# Identifying a crystal of suitable volume per atom among crystals of two elements

To find a volume per atom of 18.33 Å³ within 0.80 Å³ among 10 crystals of two elements, the candidates are calculated one by one with BLYP+D4 in VASP 6.6.1.

The table below lists each candidate together with its mean atomic mass, which is known beforehand.

| candidate | structure | mean atomic mass (u) |
|---|---|---|
| SiC | P6_3mc | 20.05 |
| InP | zinc blende | 72.90 |
| Fe2O3 | R-3c | 31.94 |
| NaCl | rock salt | 29.22 |
| SnO | P4/nmm | 67.35 |
| TlBr | CsCl type | 142.14 |
| WC | WC type | 97.93 |
| SnSe | rock salt | 98.84 |
| PbSe | CsCl type | 143.09 |
| CdS | wurtzite | 72.23 |

Within crystals of two elements, earlier results link a higher mean atomic mass to a larger volume per atom in most cases. The candidates are chosen accordingly.

Starting with SnSe, the volume per atom is found to be 29.69 Å³. Too high a value calls for a lower mean atomic mass, so Fe2O3 (31.94 u) follows. It gives 8.82 Å³. The last two results, joined by a straight line, point to a mean atomic mass of about 62.42 u. SnO, with 67.35 u, is the closest remaining candidate and gives 18.19 Å³. This is the crystal that was looked for, and the search ends.